Which of 12 crystals with the rock-salt structure has a density of 3.86 g/cm³, to within 0.30 g/cm³? To answer this, candidates are calculated one after another with PET-MAD-S 1.6 in UPET 0.3.1.

The candidates are listed below together with their mean atomic mass, which is known beforehand.

```
candidate  mean atomic mass (u)
LaSb                     130.34
PtSe                     137.03
CuCl                      49.50
CaO                       28.04
CdAs                      93.67
NbS                       62.48
SiC                       20.05
GaAs                      72.32
AgCl                      71.66
BeTe                      68.31
PbTe                     167.40
PtSi                     111.58
```

Among crystals with the rock-salt structure, a higher mean atomic mass has in earlier results mostly gone with a higher density, and the selection is guided accordingly. For PbTe, the first candidate, the density comes out as 7.91 g/cm³. The value is above the target. A lower mean atomic mass is therefore sought, and CdAs (93.67 u) is calculated next, giving 7.11 g/cm³. As the result exceeds the target, the next candidate should have a lower mean atomic mass. CuCl, at 49.50 u, is chosen and yields 5.05 g/cm³. According to a linear estimate based on the last two results, the target corresponds to a mean atomic mass of about 23.98 u. SiC, at 20.05 u, is the closest candidate remaining and gives 4.06 g/cm³. Accordingly, this is the crystal sought, and the search is concluded.